Task: among 15 crystals that contain aluminium, find one with a band gap of 0.742 eV, within 0.090 eV. Each candidate is calculated separately with LDA in GPAW. The crystal structures were relaxed beforehand with PBEsol, a different method from the one used for these values. For every candidate, the mean atomic mass is already available:

| candidate | mean atomic mass (u) |
|---|---|
| AlIn3SbAs3 (R3m) | 89.75 |
| Al2GaSbAs2N2 (P3m1) | 52.91 |
| AlGaSbN (Pmm2) | 58.12 |
| GaAl3N4 (P3m1) | 25.84 |
| Ti2TaAlC2 (P6_3/mmc) | 54.61 |
| Ti2NbAl3 (P-3m1) | 44.93 |
| Al2GaP2N (Imm2) | 33.27 |
| GaAl3As4 (P-43m) | 56.29 |
| Al3GaTe4 (I-42m) | 82.63 |
| AlInO3 (R3m) | 37.96 |
| AlGa6InAs2P6 (P1) | 55.99 |
| Al2SbP (R3m) | 51.67 |
| AlCuTeS (I2_12_12_1) | 62.55 |
| Al2AsP (Pmn2_1) | 39.96 |
| AlSnBrN2 (I-4m2) | 50.72 |

Earlier results for crystals that contain aluminium show that those with a higher mean atomic mass mostly have a smaller band gap, and this guides the choice.

Starting with Al2SbP, the result is 0.320 eV.

That is too low, so the next candidate should have a lower mean atomic mass: Ti2NbAl3, with 44.93 u. It gives 0.000 eV.

Contrary to the rule of thumb, the result for Ti2NbAl3 lies further from the target, which shows that mean atomic mass is not all that matters. We carry on. With the value below the target, Al2GaP2N is chosen for its lower mean atomic mass of 33.27 u. It yields 0.764 eV.

The search among the candidates therefore ends with this crystal, whose result lies within the tolerance.